At what pressure does Zr4AlN3 (P6_3/mmc) reach a mean nearest-neighbour distance of 2.320 Å, within 0.002 Å? I worked it out with PBEsol calculations in VASP. For this I'm restricted to runs at 0, 2.5, 5, 7.5 and 10 GPa.

At 5 GPa the first calculation gives 2.328 Å. The current value is too high. I went to 10 GPa because pressure usually brings the atoms closer together, and that run returned 2.312 Å.

A straight line through the last two runs reaches the target at about 7.5 GPa. The nearest setting I can use is 7.5 GPa, which gives 2.320 Å. That falls inside the tolerance, and the search took three runs in total.